The band gap of ZrHfSn2Se8 (C2) was to be brought to 1.05 eV, within 0.01 eV, by choice of the biaxial strain in the (010) plane. The runs used r2SCAN in VASP 6.6.1. The structures used here came from an earlier relaxation with PBEsol. No runs were possible between or beyond the listed settings, which were -3, -2, -1 and 0 %.

A first run at 0 % gave 1.17 eV.

With the first run already at the end of the available settings and its result too high, only one side was left to search. The run at −2 % followed and gave 1.10 eV.

A straight line through the last two runs reached the target at about −3.4 %. The nearest setting available, −3 %, gave 1.05 eV.

With this the target was reached within the tolerance. The search took three runs in total.